### Adjusting biaxial strain in its plane to reach a target minimum direct gap in WMoO6 (single layer)

We want the biaxial strain in its plane at which WMoO6 (single layer) has a minimum direct gap of 2.498 eV, with a tolerance of 0.020 eV. Each run is an LDA calculation in GPAW. Before these calculations, the structures had been relaxed with HSE06, which is a different method. The available settings are -0.8, 0, +0.8 and +1.6 %. Values between them cannot be run.

The first setting tried is +0.8 %, which gives 2.370 eV. The result is too low, and one point does not give a direction. A second run at 0 % gives 2.259 eV. A linear estimate from the last two runs puts the target near +1.72 %. We use the closest available setting, +1.6 %. It gives 2.487 eV. The result meets the target of 2.498 eV within the tolerance. The search stops here.